# Finding the pressure that sets the lattice parameter c of TaNbO4 (Cmmm)

At which pressure does the lattice parameter c of TaNbO4 (Cmmm) reach 2.8428 Å, within 0.0020 Å? We answer this with PBEsol calculations in VASP. Calculations exist for 0, 3, 6, 9 and 12 GPa and for no other settings.

The first run, at 0 GPa, gives 2.8795 Å. The current value is too high, and pressure usually shortens the lattice parameters. We therefore try 3 GPa and get 2.8672 Å.

From the last two runs, a straight line hits the target at roughly 9.0 GPa. At 9 GPa, the closest setting, the result is 2.8440 Å. That is close enough to 2.8428 Å. The search stops after three runs.